The task is to find which of 15 crystals of three elements has a band gap of 4.09 eV, within 0.20 eV. We calculate the band gap one candidate at a time with PBE in the unnamed code. These calculations use structures previously relaxed with PBEsol.

Below, the table shows the mean atomic mass already available for all candidates.

```json
[
  {"candidate": "Na2CO3", "structure": "C2/m", "mean atomic mass (u)": 17.7},
  {"candidate": "ZrHfO4", "structure": "I4_1/a", "mean atomic mass (u)": 55.6},
  {"candidate": "TiSi2O6", "structure": "C2", "mean atomic mass (u)": 22.2},
  {"candidate": "Li2SO4", "structure": "Fddd", "mean atomic mass (u)": 15.7},
  {"candidate": "MnFeNi6", "structure": "Fm-3m", "mean atomic mass (u)": 57.9},
  {"candidate": "Ge2TeSe", "structure": "R-3m", "mean atomic mass (u)": 88.0},
  {"candidate": "Cd2TeSe", "structure": "R-3m", "mean atomic mass (u)": 107.8},
  {"candidate": "MnFePt6", "structure": "I4/mmm", "mean atomic mass (u)": 160.2},
  {"candidate": "Mn2CuIr", "structure": "C2/m", "mean atomic mass (u)": 91.4},
  {"candidate": "Ti4NbN5", "structure": "R-3m", "mean atomic mass (u)": 35.4},
  {"candidate": "BaTiGa4", "structure": "P6/mmm", "mean atomic mass (u)": 77.3},
  {"candidate": "Ag2CO3", "structure": "C2/m", "mean atomic mass (u)": 46.0},
  {"candidate": "MgSnO3", "structure": "R-3", "mean atomic mass (u)": 38.2},
  {"candidate": "Cd4Se3S", "structure": "Cm", "mean atomic mass (u)": 89.8},
  {"candidate": "Co2PdSi6", "structure": "P-3m1", "mean atomic mass (u)": 43.6}
]
```

Among crystals of three elements, those with a higher mean atomic mass mostly have a smaller band gap, according to earlier results. We use this to choose the next candidate.

We start with MnFePt6, which gives 0.00 eV. The value undershoots, so we select Cd4Se3S, whose mean atomic mass of 89.8 u is lower. This gives 0.73 eV. Too low. The next choice is Ti4NbN5, with a lower mean atomic mass of 35.4 u, and it returns 0.00 eV. Contrary to the guiding rule, Ti4NbN5 lands further from the target. The mean atomic mass does not decide the outcome alone, and we go on. To raise the value, we pick a crystal with a lower mean atomic mass, Na2CO3 at 17.7 u. It gives 4.10 eV. This crystal meets the target of 4.09 eV, so the search ends after four runs.